Finding a crystal with the wanted transverse speed of sound among crystals that contain silicon

Among 14 crystals that contain silicon, we want one whose transverse speed of sound comes to 2.972 km/s, within 0.100 km/s. Calculations run one candidate at a time with GFN1-xTB in tblite 0.8.0.

Earlier calculations give the mean nearest-neighbour distance of each candidate, listed below.

| candidate | structure | mean nearest-neighbour distance (Å) |
|---|---|---|
| Si3Ge2PbC2 | Cmm2 | 2.142 |
| Si3GeC4 | P-43m | 1.946 |
| Si4SnC5 | Cm | 1.925 |
| TiSi8SnC10 | R3m | 1.930 |
| Si3Ge2Sn | Imm2 | 2.462 |
| Si3Ge5SnPb | P1 | 2.495 |
| Si9GeSn6 | R3m | 2.483 |
| Si4Ge5Sn | R3m | 2.467 |
| Si4SnC5 | I-4m2 | 1.937 |
| TaSi5C6 | P3m1 | 1.939 |
| SiGe5C2 | P-42m | 2.223 |
| Si3Sn7 | R3m | 2.628 |
| Si3Ge5Sn4 | Cm | 2.482 |
| Si5Ge6Sn | C2 | 2.466 |

Past results for crystals that contain silicon point the way: a larger mean nearest-neighbour distance has mostly come with a lower transverse speed of sound, and the choice follows from that. First up is Si3Ge5SnPb, with a transverse speed of sound of 2.490 km/s. Below the target. Si3Ge2Sn has a smaller mean nearest-neighbour distance, 2.462 Å, and gives 2.824 km/s. Too low a value calls for a smaller mean nearest-neighbour distance. The candidate Si3Ge2PbC2, with 2.142 Å, is calculated next and gives 2.925 km/s. That matches the target of 2.972 km/s, and the search ends after three runs.